## Screening crystals that contain molybdenum for a target maximum zone-centre phonon frequency without LO shift

One candidate at a time, the maximum zone-centre phonon frequency without LO shift of 10 crystals that contain molybdenum is calculated with MACE-MPA-0 in MACE 0.3.16 until one comes to 177.77 cm⁻¹ within 20.00 cm⁻¹. Earlier calculations give the following volume per atom for each candidate.

```json
[
  {"candidate": "NbPt2Mo (Pmm2)", "volume per atom (Å³)": 15.805},
  {"candidate": "Ti3Al8Mo (Imm2)", "volume per atom (Å³)": 15.583},
  {"candidate": "V4MoN5 (R-3m)", "volume per atom (Å³)": 8.907},
  {"candidate": "Cr2MoO9 (Cmmm)", "volume per atom (Å³)": 14.464},
  {"candidate": "Ta2MoN3 (P3)", "volume per atom (Å³)": 11.125},
  {"candidate": "WMoN2 (P6_3/mmc)", "volume per atom (Å³)": 9.919},
  {"candidate": "Mo10Si3Ge3 (Fmm2)", "volume per atom (Å³)": 14.588},
  {"candidate": "WMoSi2Ge2 (P4mm)", "volume per atom (Å³)": 14.444},
  {"candidate": "WMoO6 (P4mm)", "volume per atom (Å³)": 14.576},
  {"candidate": "TiCuMo (half-Heusler)", "volume per atom (Å³)": 17.602}
]
```

Among crystals that contain molybdenum, a larger volume per atom has mostly gone with a lower maximum zone-centre phonon frequency without LO shift in earlier results. The choice follows this.

1. The search starts with Cr2MoO9, which gives 688.90 cm⁻¹.
2. Too high, so the search moves to a larger volume per atom and takes TiCuMo, with 17.602 Å³. The result is 160.60 cm⁻¹.

The search ends with this crystal, which meets the target after two runs.